### Data for crystals that contain gallium: locating a given band gap

This section records a search among 8 crystals that contain gallium for one with a band gap of 0.347 eV, with a tolerance of 0.050 eV. Candidates are calculated one after another with vdW-DF-cx using VASP 6.6.1. The geometries were taken from an earlier relaxation with PBE. The mean atomic mass of each candidate is already known and is listed below.

```
candidate   structure  mean atomic mass (u)
AlGa4As5           Cm                    68
Ga2Fe9Ge       I4/mmm                    60
Ba2VGaO6         Pmm2                    49
Al2GaPN2         P2_1                    30
Al2GaSbN2        P2_1                    46
AlGa2Sb2As       P3m1                    81
VGaGeC           P3m1                    51
Ba2TaGaO6      P4/mmm                    62
```

For crystals that contain gallium, previous results indicate that the mean atomic mass and the band gap tend to move in opposite directions, a higher mean atomic mass mostly accompanying a smaller band gap. The next candidate is chosen with this in mind. The first calculation, for AlGa2Sb2As, yields 0.000 eV. This is too low, so the next candidate has a lower mean atomic mass: Ba2TaGaO6, with 62 u. It gives 1.197 eV. This is too high, so the next candidate has a higher mean atomic mass: AlGa4As5, with 68 u. It gives 0.358 eV. The crystal sought has therefore been found, after three runs.